The aim is to find, among 14 lanthanum-doped crystals that contain oxygen, one with a substitution energy of 2.700 eV (tolerance 0.200 eV). Each candidate is calculated in turn with PBEsol in VASP 6.6.1. Each candidate already has a calculated change in volume per atom from earlier work. These are the values:

| candidate | crystal structure | defect | change in volume (%) |
|---|---|---|---|
| ZrHfO4 | Pc | La-doped, cell of 24 atoms | 4.9 |
| HfWO4 | P4/mmm | La-doped, cell of 24 atoms | 3.8 |
| GdBi2IO4 | P4/mmm | La-doped, cell of 32 atoms | 1.1 |
| ZrHf2SnO8 | Pmmm | La-doped, cell of 24 atoms | 4.6 |
| YTaO4 | P2/c | La-doped, cell of 24 atoms | 3.1 |
| Hf3TiO8 | I-42m | La-doped, cell of 24 atoms | 5.9 |
| MgZnCd2O4 | P3m1 | La-doped, cell of 32 atoms | 4.3 |
| Ba2SrTi3O9 | Amm2 | La-doped, cell of 30 atoms | −1.9 |
| Ba2ZrPbO6 | Fm-3m | La-doped, cell of 40 atoms | 0.8 |
| BaSrZrHfO6 | P4/mmm | La-doped, cell of 40 atoms | 3.7 |
| Sc2Si2O7 | Fd-3m | La-doped, cell of 44 atoms | 3.3 |
| Mg2ZrO4 | Imma | La-doped, cell of 28 atoms | 3.6 |
| ZrO2 | P4_2/nmc | La-doped, cell of 24 atoms | 4.8 |
| BaSrNiWO6 | F-43m | La-doped, cell of 40 atoms | −0.2 |

For lanthanum-doped crystals that contain oxygen, previous results show a trend: larger change in volume per atom, mostly higher substitution energy. The choice of candidates follows it. Starting with La-doped YTaO4, the substitution energy comes out as 0.422 eV. Since the value is too low, a larger change in volume per atom is needed. La-doped ZrHfO4, with 4.9 %, gives 3.470 eV. A straight line through the last two results puts the target at a change in volume per atom of about 4.4 %. The closest remaining candidate is La-doped MgZnCd2O4 (4.3 %), which gives −1.456 eV. Fitting a line through the last two results gives a change in volume per atom of roughly 4.8 %. Of the remaining crystals, La-doped ZrO2 comes closest with 4.8 %, and gives 2.825 eV. That is close enough to 2.700 eV to be within the tolerance, so this crystal is the one sought.